Selecting from crystals that contain indium for a required density of states near the Fermi level

We look for a crystal with a density of states near the Fermi level of 0.277 states/eV per atom, give or take 0.010 states/eV per atom, among 10 crystals that contain indium. Each candidate is calculated in turn with PBE+D3 in CP2K.

We start from the known mean atomic mass of each candidate, listed here.

```
candidate   structure  mean atomic mass (u)
GaInAsN          P3m1                    68
AlIn2AsN2        P3m1                    60
AlInBiP          P3m1                    95
In2AuSb3         Imm2                   132
GaInSbAs         P3m1                    95
InAu        CsCl type                   156
In2SbN            R3m                    91
Sr2Zn4InTl       R-3m                    94
InSe         P6_3/mmc                    97
CaAl2In2         Imm2                    65
```

In crystals that contain indium, as earlier results show, the density of states near the Fermi level is mostly higher when the mean atomic mass is higher. This served as our guide in the search.

Our first candidate, InSe, gives a density of states near the Fermi level of 0.516 states/eV per atom.

Too high, so we move to a lower mean atomic mass. The candidate AlIn2AsN2 has 60 u and gives 0.272 states/eV per atom.

Since this crystal meets the target, we stop here.